Searching crystals of space group C2/m for a wanted density of states near the Fermi level

We search 8 crystals of space group C2/m for one with a density of states near the Fermi level of 0.28 states/eV per atom, allowing 0.02 states/eV per atom either way. Each candidate is calculated on its own, with PBEsol in Elk 10.4.9. Keep in mind that the structures were first relaxed with r2SCAN, and only then were the values calculated with another method. We already have the mean atomic mass for all candidates, as listed here:

| candidate | mean atomic mass (u) |
|---|---|
| Al3Ni2Cu3 | 48.62 |
| InSb | 118.29 |
| TaW2Mo2 | 148.11 |
| RhRu5 | 101.38 |
| ZrTi2VC4 | 35.74 |
| WP2 | 81.93 |
| InAg | 111.34 |
| Ta5Ag3 | 153.55 |

We can use a trend seen in earlier results for crystals of space group C2/m. Those with a higher mean atomic mass mostly have a higher density of states near the Fermi level, which tells us where to look.

The first candidate is Al3Ni2Cu3, which gives 0.34 states/eV per atom. That is too high, so next we try a crystal with a lower mean atomic mass: ZrTi2VC4, whose mean atomic mass is 35.74 u. It gives 0.29 states/eV per atom. This is the one we were after, with the target of 0.28 states/eV per atom met, and the search ends after two runs.